Volume per atom of HfSnSe2S2 (P3m1) as a function of biaxial strain in the (0001) plane

This section determines the biaxial strain in the (0001) plane at which the volume per atom of HfSnSe2S2 (P3m1) reaches 22.7 Å³, within 0.1 Å³, using PBE+D3(BJ) calculations in GPAW. Calculations are available only at the settings -3.6, -2.4, -1.2 and 0 %.

The first run, at 0 %, gives 23.5 Å³. Physical reasoning fixes the next step. The present value is too high, and stretching a crystal usually gives it more volume, so the search continues with -1.2 %, giving 23.1 Å³. Following a straight line through the two latest results leads to about -2.4 %. The nearest setting, -2.4 %, produces 22.7 Å³. This value lies within the tolerance of the target, so the search stops here.